In search of the right pressure: the density of Al2CdS4 (I-4)

At which pressure does the density of Al2CdS4 (I-4) come to 3.53 g/cm³, within 0.02 g/cm³? I tried to answer this with PBEsol calculations in VASP. I could only run the calculations at 0, 2, 4 and 6 GPa, so the answer has to come from those settings.

I began with 4 GPa, which gives 3.43 g/cm³. So far the value was too low. It is well established that pressure raises the density, so the next setting to try was 6 GPa, and it gave 3.54 g/cm³. This is within the tolerance, so the search is over.